At which share of P replaced by Sb does the estimated Vickers hardness of GaAlP2 (Cm) come to 5.1 GPa, within 0.1 GPa? This is determined with PET-OMAD-S in UPET. Calculations are available for 33.3, 50, 83.3 and 100 % only.

The first calculation, at 100 %, results in 4.2 GPa.

The first run was made at the extreme setting and gave a value that is too low, so only settings on one side remain. The next run, at 83.3 %, gives 4.3 GPa.

The change was in the right direction but too small. A run further on, at 33.3 %, gives 5.7 GPa.

A linear estimate from the last two runs places the target at about 55 %, so the nearest available setting, 50 %, is used. It gives 5.0 GPa.

With this, the tolerance is satisfied. In total, four runs were made.

The table below gives every run in the order performed.

```
share replaced (%)  estimated Vickers hardness (GPa)
100                                              4.2
83.3                                             4.3
33.3                                             5.7
50                                               5.0
```